The task was to identify which of 10 crystals that contain cadmium has a band gap of 3.01 eV within 0.09 eV. The band gap was computed successively for individual candidates with optB88-vdW in SIESTA. The structures entering these calculations had been optimized with r2SCAN.

The mean atomic mass of each candidate is already known and is listed below.

```
candidate  structure  mean atomic mass (u)
Cd2TeS            Cm                    96
Mg3CdSeS3       Amm2                    45
Al5Cd3          P2/m                    59
ZnCd5Se6        P3m1                    92
ZnCd5S6         P3m1                    68
CdSi2SnO6       C2/c                    38
CdHg3SeS3       Amm2                   111
ZnCdTe2           Cm                   108
ZnCdSnO4        Pmma                    51
CdSn2As2        R-3m                   100
```

Earlier results establish a tendency within crystals that contain cadmium: those with a higher mean atomic mass mostly have a smaller band gap. The candidates were chosen with this in mind. The first candidate, Mg3CdSeS3, gives a band gap of 2.13 eV. With the value below the target, the search moved to CdSi2SnO6, a crystal with a lower mean atomic mass (38 u), which gives 2.99 eV. With the tolerance met, this crystal is identified as the one sought.